**Searching crystals that contain molybdenum for a target minimum direct gap**

Which of these 12 crystals that contain molybdenum reaches a minimum direct gap of 1.751 eV, to within 0.080 eV? To find out, we run r2SCAN+D3(BJ)-ATM calculations in the unnamed code, one crystal after another.

From earlier calculations, the volume per atom of every candidate is already known:

<table>
<tr><th>candidate</th><th>structure</th><th>volume per atom (Å³)</th></tr>
<tr><td>CdMoTeO6</td><td>P-42_1m</td><td>13.956</td></tr>
<tr><td>Ta2Mo2O11</td><td>R-3m</td><td>15.448</td></tr>
<tr><td>MoTeSe</td><td>Pnma</td><td>23.628</td></tr>
<tr><td>MoSeS</td><td>P-6m2</td><td>19.396</td></tr>
<tr><td>MoSeS</td><td>P6_3mc</td><td>19.361</td></tr>
<tr><td>WMoSe4</td><td>Pmmn</td><td>20.799</td></tr>
<tr><td>MoS2</td><td>P6_3/mmc</td><td>18.147</td></tr>
<tr><td>WMoSe2S2</td><td>P-6m2</td><td>19.437</td></tr>
<tr><td>WMoS4</td><td>P-6m2</td><td>18.171</td></tr>
<tr><td>Mo4Te3Se5</td><td>Pm</td><td>22.766</td></tr>
<tr><td>WMo3S8</td><td>Cm</td><td>18.143</td></tr>
<tr><td>MoS2</td><td>R3m</td><td>18.113</td></tr>
</table>

Among crystals that contain molybdenum, a larger volume per atom has mostly gone with a smaller minimum direct gap in earlier results, and the search uses this to choose candidates.

The first candidate is Ta2Mo2O11, and its minimum direct gap comes out at 3.116 eV. Above target. Going to a larger volume per atom, we calculate WMoSe2S2 (19.437 Å³) and get 1.149 eV. A straight line through the last two results puts the target at a volume per atom of about 18.216 Å³. Of the candidates left, WMoS4 comes nearest with 18.171 Å³, and it gives 1.574 eV. From the last two results, a linear estimate gives a volume per atom of about 17.644 Å³. MoS2 (R3m), at 18.113 Å³, is the closest remaining candidate, and the calculation gives 1.792 eV. This is the crystal we were looking for, and the search ends here.